At which biaxial strain in the (001) plane does the density of BAs (zinc blende) come to 5.137 g/cm³, within 0.020 g/cm³? We answer this with PET-OMat-S+D3(BJ) calculations in UPET. Runs are possible only at -3, -1.5, 0, +1.5 and +3 %.

At 0 %, the first run gives 5.239 g/cm³. So far the result is too high, and stretching a crystal usually lowers its density. The search therefore moves to +1.5 %, giving 5.129 g/cm³.

That lies within tolerance of the target of 5.137 g/cm³. The search ends after two runs. By interpolation, the value would be exactly 5.137 g/cm³ at about +1.39 %.